Search for a target band gap among crystals of space group Imm2

Which of 15 crystals of space group Imm2 has a band gap of 3.4 eV, within 0.2 eV? The band gap is calculated for one candidate at a time with PBE+D3(BJ) in SIESTA 5.4.2. Earlier calculations give the following mean nearest-neighbour distances for the candidates.

| candidate | mean nearest-neighbour distance (Å) |
|---|---|
| Cd7Se6S | 2.6211 |
| Mg6SiGeSn | 2.7603 |
| Zn7Se6S | 2.4323 |
| Mg2SiH2O5 | 1.4782 |
| Li2Bi2SO3 | 2.2759 |
| Ag2Bi2SO3 | 2.3517 |
| B3P2N | 1.7187 |
| Mg4H5F3 | 1.9460 |
| Al3AsP2 | 2.3824 |
| AlGa2P2N | 2.1754 |
| Ga3Sb2As | 2.5449 |
| B3PN2 | 1.6437 |
| Mg2GeH2O5 | 1.5396 |
| Al3SbP2 | 2.4146 |
| Al2Ga2InSb5 | 2.6927 |

Earlier results for crystals of space group Imm2 show that those with a larger mean nearest-neighbour distance mostly have a smaller band gap, which guides the choice of candidates.

The first calculation, of B3PN2, yields 0.6 eV.

Since the value is too low, Mg2SiH2O5 follows, with its smaller mean nearest-neighbour distance of 1.4782 Å. The result is 4.3 eV.

A straight line through the last two results puts the target at a mean nearest-neighbour distance of about 1.5185 Å. Of those left, Mg2GeH2O5 comes nearest (1.5396 Å) and gives 3.5 eV.

This meets the target of 3.4 eV within the tolerance, so the crystal is the one looked for.